Among 10 point defects in crystals that contain gallium, the question is which has a change in volume per atom of −1.198 %, within 0.090 %. To answer it, candidates are calculated in turn with PBE+D3(BJ) in the unnamed code. The table below lists the distance to the site's neighbours of each candidate, taken from earlier calculations.

```json
[
  {"candidate": "GaIn3Se4", "crystal structure": "Cm", "defect": "Cd-doped, +1% biaxial strain in the (10-10) plane, cell of 32 atoms", "mean distance to neighbours (Å)": 2.68},
  {"candidate": "GaInSe2", "crystal structure": "Pm", "defect": "Cd-doped, cell of 32 atoms", "mean distance to neighbours (Å)": 2.66},
  {"candidate": "GaIn7TeSe7", "crystal structure": "P3m1", "defect": "As-doped, cell of 64 atoms", "mean distance to neighbours (Å)": 2.60},
  {"candidate": "Ga4Te2SeS", "crystal structure": "P3m1", "defect": "Si-doped, cell of 32 atoms", "mean distance to neighbours (Å)": 2.54},
  {"candidate": "Ga3InTeSe3", "crystal structure": "P3m1", "defect": "8.33% Bi", "mean distance to neighbours (Å)": 2.69},
  {"candidate": "GaCuS2", "crystal structure": "Pmn2_1", "defect": "As-doped, cell of 32 atoms", "mean distance to neighbours (Å)": 2.38},
  {"candidate": "GaIn3Se3S", "crystal structure": "P3m1", "defect": "P-doped, cell of 32 atoms", "mean distance to neighbours (Å)": 2.50},
  {"candidate": "Ga4TeSe3", "crystal structure": "P3m1", "defect": "S-doped, cell of 32 atoms", "mean distance to neighbours (Å)": 2.40},
  {"candidate": "Ga3InSe3S", "crystal structure": "P3m1", "defect": "Sn-doped, +2% biaxial strain in the (0001) plane, cell of 32 atoms", "mean distance to neighbours (Å)": 2.66},
  {"candidate": "Ga8Te2Se3S3", "crystal structure": "P3m1", "defect": "Si-doped, cell of 48 atoms", "mean distance to neighbours (Å)": 2.55}
]
```

To choose among the candidates, we use what earlier results for point defects in crystals that contain gallium show: a larger distance to the site's neighbours mostly comes with a larger change in volume per atom.

The search starts with As-doped GaIn7TeSe7, which gives −0.330 %.

Since the result lies above the target, we turn to a crystal with a smaller distance to the site's neighbours. This is Si-doped Ga4Te2SeS, at 2.54 Å, and it gives −0.372 %.

Because this is too high, we try P-doped GaIn3Se3S, which has a smaller distance to the site's neighbours (2.50 Å), and obtain −1.349 %.

After three runs, the search ends without a match. The results so far and the rule that guided the search place the wanted crystal at a distance to the site's neighbours between 2.50 Å and 2.54 Å, yet none of the untried candidates falls in that range. The closest result was that of P-doped GaIn3Se3S, at −1.349 %.